**The in-plane stress of Si5Ge9 (R3m) as a function of biaxial strain in the (0001) plane**

For Si5Ge9 (R3m), we need the biaxial strain in the (0001) plane at which its in-plane stress comes to 2.78 GPa within 0.30 GPa. We find it with PBEsol runs in Quantum ESPRESSO. Only the settings -1.6, -0.8, +0.8 and +1.6 % are available for runs.

First, at -0.8 %: -1.52 GPa.

Next comes +0.8 %, chosen because more stretching needs more tensile stress and the value so far is too low. This run gives 1.48 GPa.

Linearly, the last two runs point to about +1.49 %. Running at +1.6 %, the nearest available, yields 2.83 GPa.

This lies within the tolerance of the target, so the search ends after three runs.